**Identifying a crystal with a given formation energy among crystals of space group C222**

To determine which of 10 crystals of space group C222 has a formation energy of -2.701 eV/atom (tolerance 0.100 eV/atom), successive SevenNet-l3i5 calculations were performed in SevenNet, one candidate at a time. For reference, the previously calculated mean nearest-neighbour distance of each candidate is given in the table.

```
candidate  mean nearest-neighbour distance (Å)
ZrSi2O6                                  1.667
TiSi3O8                                  1.803
Cr2MoGe6                                 2.586
Cr2MoSi6                                 2.475
Zr3HfO8                                  2.084
Cr2MoSn6                                 2.926
Hf2SiGeO8                                1.877
TiSn2O6                                  1.876
ZrHfSi2O8                                1.846
Si2GeO6                                  1.637
```

The selection relied on a trend seen in earlier results for crystals of space group C222, in which a larger mean nearest-neighbour distance usually accompanies a higher formation energy. The initial candidate was Cr2MoSn6, whose formation energy came out at 0.333 eV/atom. With the result above the target, the search moved to Hf2SiGeO8, whose mean nearest-neighbour distance is smaller at 1.877 Å, and obtained -2.678 eV/atom. This crystal thus satisfies the target of -2.701 eV/atom and concludes the search.